## Determination of the share of Ba replaced by Sr at which Ba2NaLiH6 (Fm-3m) attains a given lattice parameter a

Calculations with PBE in GPAW 26.7.0 are used to determine the share of Ba replaced by Sr at which the lattice parameter a of Ba2NaLiH6 (Fm-3m) equals 5.77 Å, within 0.01 Å. It is assumed that runs are possible at 0, 25, 50, 75 and 100 % and at no other settings.

The search is begun at 50 %, where 5.71 Å is found. The value falls short of the target, but one run does not show which way to go. A further run at 75 % is made, and 5.65 Å is obtained.

A straight line through the last two runs reaches the target at about 25 %. The nearest available setting is 25 %, which gives 5.77 Å. Since this lies within the tolerance, no further run is needed.

The runs are collected in the following table, in the order in which they were made.

| share replaced (%) | a (Å) |
|---|---|
| 50 | 5.71 |
| 75 | 5.65 |
| 25 | 5.77 |